## Mean nearest-neighbour distance of crystals of space group Cmc2_1 and selection of a candidate

Among 12 crystals of space group Cmc2_1, a crystal with a mean nearest-neighbour distance of 1.9298 Å ± 0.0600 Å is sought. Candidates are calculated one after another using MACE 0.3.16 at the MACE-MPA-0 level.

For guidance, the mean atomic mass of every candidate, known in advance, is tabulated below.

```
candidate   mean atomic mass (u)
ZrSiO4                        31
BaCa2As2                      73
BaCa2Sb2                      92
BaCa2Bi2                     127
MgCd2O3                       50
BaCa2P2                       56
WP2                           82
MgCd2TeSe2                    89
Al2InP3                       44
Al3AsN2                       31
Zn2CdS3                       57
Ge2N2O                        38
```

In earlier results for crystals of space group Cmc2_1, the mean atomic mass and the mean nearest-neighbour distance mostly rise together: a higher mean atomic mass goes with a larger mean nearest-neighbour distance. This trend is used in selecting the next candidate. Starting with Al2InP3, a value of 2.4169 Å was obtained. To bring the value down, the search moved to a lower mean atomic mass: ZrSiO4, with 31 u, gave 1.6927 Å. Joining the last two results by a straight line, the target corresponds to a mean atomic mass of approximately 35 u. The calculation for Ge2N2O, the nearest remaining candidate at 38 u, gave 1.8037 Å. After three runs, the search was concluded. According to the guiding rule and the values computed so far, a suitable crystal would be expected to have a mean atomic mass in the range from 38 u to 44 u. None of the remaining candidates lies in this range. Of the crystals examined, Ge2N2O came closest, with 1.8037 Å.